### Share of Ti replaced by Mg as a means of fixing the lattice parameter a of TiSi2 (Fddd)

Aim: to find the share of Ti replaced by Mg at which the lattice parameter a of TiSi2 (Fddd) reaches 4.791 Å, within 0.001 Å. Method: MACE-MPA-0 calculations in MACE. Only the settings 0, 6.25, 12.5 and 25 % are available for the calculations.

Starting at 6.25 %, the calculation yields 4.776 Å. With the result below the target and only one point available, a probe at 0 % follows and yields 4.769 Å. Estimate (straight line through the last two runs): about 19.6 %. Next run at 25 %, nearest available. Result: 4.791 Å. The value is within the tolerance, which ends the search after three runs.